Tuning the mean nearest-neighbour distance of CsAu (CsCl type) by strain along [001] under uniaxial stress

Calculations with PBE+D3(BJ) in GPAW 26.7.0 are used to find a suitable strain along [001] under uniaxial stress for CsAu (CsCl type). The target is a mean nearest-neighbour distance of 3.6758 Å. The tolerance is 0.0008 Å. Calculations are restricted to the settings -3.6, -2.4, -1.2 and 0 %.

A first calculation is made at 0 %. It returns 3.6817 Å. The value so far is too high. Since stretching a crystal usually moves its atoms apart, the next setting is taken from the side this points to. That setting is -2.4 %. It gives 3.6707 Å. A straight line through the last two runs reaches the target at about -1.3 %. The nearest available setting is -1.2 %. The run at -1.2 % gives 3.6761 Å. The result is close enough to the target. The search finishes after three runs.

The table below lists all runs described above, in the order in which they were made.

| strain (%) | mean nearest-neighbour distance (Å) |
|---|---|
| 0 | 3.6817 |
| -2.4 | 3.6707 |
| -1.2 | 3.6761 |